Goal: the biaxial strain in the (0001) plane at which the mean nearest-neighbour distance of Zn7Se3S4 (R3m) reaches 2.3966 Å, within 0.0009 Å. Calculations use MACE-MPA-0 in MACE 0.3.16. The choice is limited to -0.8, 0, +0.8 and +1.6 %. Runs at other settings are not possible.

The search starts at 0 %, which gives 2.3904 Å.

Stretching a crystal usually moves its atoms apart. The value so far is too low. So +0.8 % is tried next. It gives 2.3963 Å. The value is within the tolerance. The target was 2.3966 Å. Runs made: two runs.